## Dependence of the volume per atom of ScPb2PS6 (Fm-3m) on pressure

Calculations with PBEsol, performed in GPAW, are used to determine the pressure at which ScPb2PS6 (Fm-3m) attains a volume per atom of 19.96 Å³, within 0.09 Å³. Calculations can be carried out only at the following settings: 0, 2, 4 and 8 GPa.

At 8 GPa, the first run yields 18.76 Å³. At this stage the result was too low. It is known that pressure lowers the volume per atom. Accordingly, the search moved to 4 GPa, where the calculated value was 19.51 Å³. Drawing a straight line through the two latest results gives about 1.6 GPa for the target. The run is made at 2 GPa, the nearest available setting, and yields 19.96 Å³. This satisfies the tolerance. In total the search comprised three runs.